At which biaxial strain in the (110) plane does Cs2Sn2Br3Cl3 (P4mm) reach a minimum direct gap of 0.827 eV, within 0.010 eV? This is answered with LDA calculations in CP2K. The crystal structures had been relaxed beforehand with a different method, PBEsol. Only the settings -0.8, 0, +0.8 and +1.6 % are available for calculation.

The first run, at 0 %, gives 0.737 eV. The result is below the target. A second run at −0.8 % is needed to find the direction. It gives 0.602 eV. A linear estimate from the last two runs places the target near +0.53 %. The run at +0.8 %, the nearest available setting, gives 0.823 eV. The target is met within the tolerance. The search ends with this run.